In this exercise, the effective electron mass of 9 crystals that contain cadmium is calculated one candidate at a time, using PBEsol+D3 in GPAW, until one comes within 0.01 mₑ of 0.25 mₑ. For each candidate the band gap is known from earlier work, and the values are shown below.

```
candidate         structure  band gap (eV)
CdZnS2                 P3m1           1.39
CsCdCl3    cubic perovskite           1.67
CdGeO3                 R-3c           1.13
ZnCdSe2                P3m1           0.74
Al2CdS4              spinel           2.49
CsCdBr3    cubic perovskite           0.69
CdS                  P6_3mc           1.10
ZnCdTe2                P3m1           0.84
CaCdSn2O6                R3           1.96
```

For crystals that contain cadmium, previous calculations suggest that the band gap and the effective electron mass tend to rise together. We choose the next candidate on that basis.

For CdZnS2, the first candidate, the calculated effective electron mass is 0.15 mₑ. The result is below the target, so we move to a crystal with a larger band gap. We choose CaCdSn2O6 (1.96 eV), which gives 0.26 mₑ. This is the crystal we were looking for, so the search stops here.